This search concerns Ge2SeS (P2_1/m): which number of layers brings its ionisation energy to 5.017 eV, within 0.001 eV? Each run is a calculation with HSE06@PBE in GPAW. The structures used were those relaxed previously with rev-vdW-DF2, a separate method. Runs can be carried out at the following settings only: 1, 2, 3 and 4 layers.

A first run is made at 3 layers. It gives 5.020 eV.

The result exceeds the target. To find which way to go, a further run is made at 2 layers, which gives 5.017 eV.

Since this is within the tolerance, the search is closed, having taken two runs in total.